Which of 10 crystals of space group I4_1/amd has a maximum zone-centre phonon frequency without LO shift of 872 cm⁻¹, to within 20 cm⁻¹? To answer this, the maximum zone-centre phonon frequency without LO shift is calculated with PBEsol in VASP for one candidate at a time. The table below lists the mean nearest-neighbour distance of each candidate, taken from earlier calculations.

| candidate | mean nearest-neighbour distance (Å) |
|---|---|
| LaGa2 | 2.75 |
| LuNbO4 | 1.90 |
| CaZnO2 | 2.08 |
| LiTiO2 | 2.01 |
| TiO2 | 1.93 |
| HfSnO4 | 1.97 |
| ScInN2 | 2.23 |
| MgZnO2 | 2.10 |
| NaScO2 | 2.12 |
| LuAsO4 | 1.79 |

Previous results for crystals of space group I4_1/amd indicate that the maximum zone-centre phonon frequency without LO shift is mostly lower where the mean nearest-neighbour distance is larger. This relation informs the selection.

1. TiO2 is calculated first and gives 621 cm⁻¹.
2. Being too low, this value points to a crystal with a smaller mean nearest-neighbour distance. LuAsO4, with 1.79 Å, is calculated next and gives 867 cm⁻¹.

The result matches the target of 872 cm⁻¹, so this crystal is the one sought.